**Finding the thickness of a film with (11-20) faces that gives IrRu (R-3m) a chosen surface energy**

Our target is a surface energy of 3.293 J/m² for IrRu (R-3m), with a tolerance of 0.006 J/m². The setting we vary is the thickness of a film with (11-20) faces, and each run uses PBEsol in GPAW. The workflow can run calculations only at 4, 5.4, 6.7 and 8 Å.

We start at 6.7 Å and obtain 3.401 J/m². This is above the target, and one run does not show which way to go, so a second run is made at 4 Å. It gives 3.291 J/m². This meets the target within the tolerance, and the search is complete after two runs.